For Hf5CuSn3 (P6_3/mcm), the pressure is sought at which the volume per atom equals 20.04 Å³ to within 0.06 Å³. The calculations use SevenNet-l3i5 in SevenNet 0.13.0. Runs may be made at 0, 2, 4 and 8 GPa. No other settings are possible.

The first run, at 2 GPa, gives 20.32 Å³. As pressure lowers the volume per atom, and the present result is too high, the setting 4 GPa lies on the appropriate side. Its run gives 20.00 Å³.

This agrees with the target of 20.04 Å³ within the tolerance. The search stops. For exactly 20.04 Å³, interpolation between the runs gives a setting of about 3.75 GPa.